### Finding a crystal of a chosen in-plane Young's modulus among single layers

Which of 13 single layers has an in-plane Young's modulus of 14.2 N/m, within 3.0 N/m? Candidates are calculated one after another with PBE, run in GPAW. The candidates and their mean nearest-neighbour distance, taken from earlier calculations:

| candidate | mean nearest-neighbour distance (Å) |
|---|---|
| GaInSe3 | 2.5267 |
| SbAsTeSe2 | 2.7944 |
| InSe | 2.6751 |
| PtSnTe4 | 2.7550 |
| Si | 2.2558 |
| CuInS2 | 2.5137 |
| WMoTe4 | 2.7486 |
| GaSe | 2.4790 |
| AlSe | 2.4727 |
| GeSiC2 | 1.8108 |
| SiTe2 | 2.7256 |
| SnPbI4 | 3.2334 |
| Al3Ga2InTe6 | 2.6338 |

Earlier results for single layers show that those with a larger mean nearest-neighbour distance mostly have a lower in-plane Young's modulus. This was used to guide the choice. The search starts with GaSe, for which an in-plane Young's modulus of 66.0 N/m is obtained. The result is too high, so a crystal with a larger mean nearest-neighbour distance is taken next: SbAsTeSe2, with 2.7944 Å. It gives 57.8 N/m. To bring the result down, SnPbI4 is calculated next, with a larger mean nearest-neighbour distance of 3.2334 Å. It gives 14.0 N/m. With this, a crystal matching the target of 14.2 N/m is identified. The search ends here.